The aim is to find the biaxial strain in the (0001) plane at which AlSb (wurtzite) has a strain normal to the plane of -0.726 % within 0.070 %, using PBEsol calculations in VASP. Runs are available only at -1.5, -0.75, +0.75 and +1.5 %.

The first run, at +0.75 %, gives -0.364 %. Because a crystal that is stretched in a plane usually gets thinner across it, a value that is too high calls for a move toward +1.5 %. That run gives -0.713 %. The search is complete after two runs, since this value is within the tolerance.